# A search over strain along [0001] under uniaxial stress for a target transverse strain in CdAg3 (P6_3/mmc)

This protocol describes a search for the strain along [0001] under uniaxial stress at which the transverse strain of CdAg3 (P6_3/mmc) equals -0.332 % within 0.040 %. All runs use PBEsol in VASP. Keep in mind that calculations are possible at -1.5, -0.75, +0.75 and +1.5 % and at no other settings.

The starting point is +0.75 %, with a result of -0.191 %. Known from physics: a crystal that is stretched in one direction usually shrinks across it. With the current value too high, the search moves to +1.5 % and obtains -0.354 %. Since this value is within the tolerance, we stop here, after two runs. Between the runs, an interpolation puts the exact target of -0.332 % near +1.399 %.